Matching a required mean nearest-neighbour distance within crystals that contain barium

Of 15 crystals that contain barium, which reaches a mean nearest-neighbour distance of 2.563 Å, within 0.030 Å? Calculations with PET-OMat-S in UPET 0.3.1 answer this, one candidate at a time. The following table gives the known mean atomic mass of each candidate.

| candidate | mean atomic mass (u) |
|---|---|
| Ba2CaSi6 (P-3m1) | 53.69 |
| BaCaSi4 (P-3m1) | 48.29 |
| BaY2PtO5 (Immm) | 65.58 |
| BaRh2As2 (I4/mmm) | 98.60 |
| BaZrSe3 (P6_3/mmc) | 93.09 |
| Ba2ZrHfO6 (P4/mmm) | 64.04 |
| BaVS3 (P6_3/mmc) | 56.89 |
| BaMnBiSb (I4/mmm) | 130.75 |
| BaFe2P2 (I4/mmm) | 62.19 |
| BaSi2 (CdI2 type) | 64.50 |
| BaSn2PbO6 (Amm2) | 67.79 |
| BaCo2AsPO8 (R3) | 37.62 |
| BaGa2 (P6/mmm) | 92.26 |
| BaNi2SiGe (I4mm) | 71.09 |
| BaMg2Sb2 (Cmc2_1) | 85.89 |

Within crystals that contain barium, earlier results show mean atomic mass and mean nearest-neighbour distance mostly rising together, a higher mean atomic mass with a larger mean nearest-neighbour distance. This guides the search.

BaSn2PbO6 is calculated first and gives 2.191 Å.

The result lies below the target, so BaZrSe3 is tried next, as its mean atomic mass is higher (93.09 u). It gives 2.886 Å.

Following a linear estimate, the target should lie at a mean atomic mass of about 81.33 u. No remaining crystal is closer to this than BaMg2Sb2, at 85.89 u. Its result is 3.006 Å.

Against the rule of thumb, BaMg2Sb2 moved the result away from the target. The mean atomic mass does not decide alone. Since the value is too high, we pick a candidate with a lower mean atomic mass. That is BaNi2SiGe, at 71.09 u, which yields 2.534 Å.

This is within the tolerance, and the search stops at this crystal after four runs.